### Which of the crystals that contain yttrium has the wanted formation energy

Aim: among 16 crystals that contain yttrium, find one with a formation energy of -1.15 eV/atom, within 0.06 eV/atom. Candidates are calculated one by one with PBE in VASP.

The table gives the known mean atomic mass for every candidate.

```json
[
  {"candidate": "Y6ScInN8", "structure": "P2/m", "mean atomic mass (u)": 50.3},
  {"candidate": "YGaNi", "structure": "Pnma", "mean atomic mass (u)": 72.4},
  {"candidate": "YMnAl3", "structure": "Pnma", "mean atomic mass (u)": 45.0},
  {"candidate": "Y4NbBi2SbSe14", "structure": "C2/m", "mean atomic mass (u)": 95.2},
  {"candidate": "YSc6AlN8", "structure": "Pmm2", "mean atomic mass (u)": 31.1},
  {"candidate": "YCoSi", "structure": "Pnma", "mean atomic mass (u)": 58.6},
  {"candidate": "Y2Sc3InP6", "structure": "Cm", "mean atomic mass (u)": 51.1},
  {"candidate": "YTiSi", "structure": "P4/nmm", "mean atomic mass (u)": 55.0},
  {"candidate": "YAl3N4", "structure": "C2/m", "mean atomic mass (u)": 28.2},
  {"candidate": "Y6TaNbO14", "structure": "C2/m", "mean atomic mass (u)": 46.9},
  {"candidate": "Y2ScAlN4", "structure": "P2/m", "mean atomic mass (u)": 38.2},
  {"candidate": "YAlIn2N4", "structure": "Cm", "mean atomic mass (u)": 50.2},
  {"candidate": "LiY3Cd2Pd2", "structure": "R-3m", "mean atomic mass (u)": 88.9},
  {"candidate": "Y4Ga16Co3", "structure": "P4/mmm", "mean atomic mass (u)": 71.7},
  {"candidate": "YCoGe", "structure": "Pnma", "mean atomic mass (u)": 73.5},
  {"candidate": "Y3MnRh5", "structure": "R-3", "mean atomic mass (u)": 92.9}
]
```

Earlier results for crystals that contain yttrium show that a higher mean atomic mass mostly goes with a higher formation energy, which guides the choice.

Y4Ga16Co3 comes first. Its formation energy is -0.51 eV/atom. This is too high. The next candidate should have a lower mean atomic mass. YTiSi, at 55.0 u, gives -0.68 eV/atom. To come down, the next choice is YMnAl3, whose mean atomic mass of 45.0 u is lower. It gives -0.34 eV/atom. Moving away from the target, YMnAl3 shows that mean atomic mass is not the only factor. The search goes on. To come down, the next choice is YAl3N4, whose mean atomic mass of 28.2 u is lower. It gives -1.16 eV/atom. With this result the search has found its crystal, after four runs.